We want the share of In replaced by Al that brings the lattice parameter b of In3P2N (Pm) to 3.60 Å. A deviation of up to 0.02 Å is accepted. The runs use r2SCAN, in VASP 6.6.1. Runs are only possible at 0, 33.3, 66.7, 83.3 and 100 %.

At 33.3 %, the starting point, the value is 3.81 Å.

That is too high. A second point is needed to see the trend. At 66.7 % the value is 3.71 Å.

Right direction, too small a step. The next run is at 83.3 %, further on, and gives 3.67 Å.

Closer, but not there yet. Going further, to 100 %, gives 3.60 Å.

That lies within the tolerance. The search is complete after four runs.